Minimum direct gap of ScGaS3 (P3m1) as a function of pressure

The question is which pressure brings the minimum direct gap of ScGaS3 (P3m1) to 1.30 eV, within 0.01 eV. It is answered with PBE+D3(BJ) in GPAW. Values are available at 0, 0.5, 1 and 1.5 GPa. Other settings have no entries.

The first run, at 0 GPa, gives 1.27 eV. At the end setting of the first run, the value was too low. So the search can only move one way. 0.5 GPa comes next, with a result of 1.30 eV. This matches the target of 1.30 eV within the tolerance. The search stops after two runs.